We sought the biaxial strain in the (0001) plane at which the minimum direct gap of Si3Ge5 (P3m1) reaches 0.732 eV, within 0.010 eV, using GFN1-xTB calculations in tblite 0.8.0. Calculations are available only at 0, +0.5, +1 and +1.5 %.

The first run, at 0 %, gave 0.794 eV. Starting at the limit of the range, the first run gave too high a value. The remaining settings all lie on one side of it. Of these, +0.5 % comes next. Its run gives 0.731 eV.

This meets the tolerance. In total, the search required two runs. Interpolating between the runs, exactly 0.732 eV would be reached at about +0.492 %.